I looked for a crystal among 11 crystals that contain aluminium with a band gap of 4.41 eV, give or take 0.10 eV. Each candidate was calculated in turn with r2SCAN+D3(BJ) in the unnamed code.

The volume per atom of each candidate is already known from earlier calculations, and I list it in the table below.

| candidate | structure | volume per atom (Å³) |
|---|---|---|
| Mg2Al2Se5 | P-3m1 | 22.99 |
| Al2GaTl3TeSe5 | Cm | 28.72 |
| BaCaAlRuO6 | F-43m | 11.52 |
| Al3GaIn4S12 | R3 | 19.40 |
| AlGa4P5 | Imm2 | 20.05 |
| Al2In2As3P | Amm2 | 24.49 |
| AlInCu2O4 | P-3m1 | 11.62 |
| LaAlO3 | R-3c | 10.80 |
| AlBiO3 | R3c | 10.97 |
| GaAlP2 | I-42d | 20.16 |
| ZnAlInO4 | R3m | 11.08 |

Earlier results for crystals that contain aluminium show that those with a larger volume per atom mostly have a smaller band gap. I used this to guide the choice.

For Al3GaIn4S12, the first one I calculated, the band gap is 1.77 eV. Since the result is below the target, I picked LaAlO3, with a smaller volume per atom of 10.80 Å³. Its result is 4.37 eV. This crystal is the match, and the search is finished after two runs.